Solving for biaxial strain in the (001) plane at a prescribed minimum direct gap of AlGa2As2P (C2)

Task: find the biaxial strain in the (001) plane at which AlGa2As2P (C2) has a minimum direct gap of 1.24 eV (tolerance 0.02 eV). Method: WC, in SIESTA. The crystal structures were relaxed beforehand with PBEsol. Runs can be made only at 0, +0.75, +1.5 and +2.25 %.

At +2.25 %, the first run gives 1.04 eV. The starting setting was at one end of the range, and it fell short. Hence only settings on the opposite side are left, and +0.75 % is tried next, giving 1.25 eV. This is close enough to the target, and the search ends here after two runs. Interpolation between the runs places exactly 1.24 eV at about +0.821 %.